The question here is simple: which biaxial strain in the (0001) plane gives SnGeSiC (P3m1) a volume per atom of 19.9 Å³, to within 0.1 Å³? We answer it step by step with PBE calculations in GPAW 26.7.0. We are limited to a fixed set of settings here, namely 0, +0.8, +1.6 and +2.4 %, so no other values can be chosen.

A first run at 0 % returns 19.1 Å³. With the value currently too low, we can use the fact that stretching a crystal usually gives it more volume. This points us to +1.6 %, which gives 19.6 Å³. A linear estimate from the last two runs points to about +2.56 %. The nearest setting we can use is +2.4 %, and it gives 19.9 Å³. That falls within the tolerance, and the search is complete.